### Screening crystals of space group Cm by minimum direct gap

Among 11 crystals of space group Cm, which one reaches a minimum direct gap of 1.984 eV, to within 0.100 eV? Candidates are calculated one by one with HSE06 in VASP 6.6.1. Structural relaxation was done beforehand with PBEsol. Each candidate's mean atomic mass is already available and appears in the table below.

```
candidate     mean atomic mass (u)
Al3Ga5As4P4                     53
HfTa2PbSe8                     115
Au2HgSnSe3S                    123
Al4GaInN6                       31
ZnCd3Se2S2                      78
AlGa3O6                         33
Sc2Ge2Te3Se2                    86
In2SiGeO7                       40
Sc3InO6                         35
ZrTi2Pb3O9                      64
Mg2ZnCdTe4                      92
```

For crystals of space group Cm, those whose mean atomic mass is higher have mostly had a minimum direct gap that is smaller, according to earlier results. That guides which candidate comes next.

The first candidate is In2SiGeO7, and its minimum direct gap comes out as 4.326 eV. Too high, so I pick Sc2Ge2Te3Se2, whose mean atomic mass is higher at 86 u. Its result is 1.342 eV. The last two results, on a straight line, call for a mean atomic mass near 76 u. ZnCd3Se2S2 comes closest with 78 u and gives 2.045 eV. With this, the crystal that meets the target of 1.984 eV is found, and the search ends.